## A search among crystals of space group R3m for a prescribed minimum direct gap

The target is a minimum direct gap of 0.4 eV, within 0.1 eV, among 14 crystals of space group R3m. The minimum direct gap is obtained for one candidate at a time from optB88-vdW calculations in SIESTA.

The mean nearest-neighbour distance of each candidate is known from earlier calculations and is listed below.

| candidate | mean nearest-neighbour distance (Å) |
|---|---|
| LiInH2F2 | 1.93 |
| LiScH2F2 | 2.07 |
| Cd5Se2S3 | 2.59 |
| ScSbTe2Se | 2.90 |
| InBSbP | 2.23 |
| LiInNCl | 2.33 |
| Al7Sb3P4 | 2.48 |
| LiAlO2 | 1.90 |
| TiSiC2 | 1.96 |
| LiYH2F2 | 2.22 |
| LiLaH2F2 | 2.09 |
| ZnCdSe2 | 2.55 |
| BaHfN2 | 2.15 |
| Mg7Se3S4 | 2.51 |

The choice is guided by earlier results for crystals of space group R3m, in which those with a larger mean nearest-neighbour distance mostly have a smaller minimum direct gap.

The first crystal calculated is ZnCdSe2, with the result 0.6 eV.

This is too high, so a crystal with a larger mean nearest-neighbour distance is taken next: Cd5Se2S3, whose mean nearest-neighbour distance is 2.59 Å. It gives 0.7 eV.

The result for Cd5Se2S3 does not follow the rule of thumb, as it moved away from the target. The mean nearest-neighbour distance is therefore not all that matters, and the search is continued. As the value exceeds the target, the next candidate is chosen with a larger mean nearest-neighbour distance. This is ScSbTe2Se (2.90 Å), which yields 0.4 eV.

This crystal is therefore the one sought, and the search ends.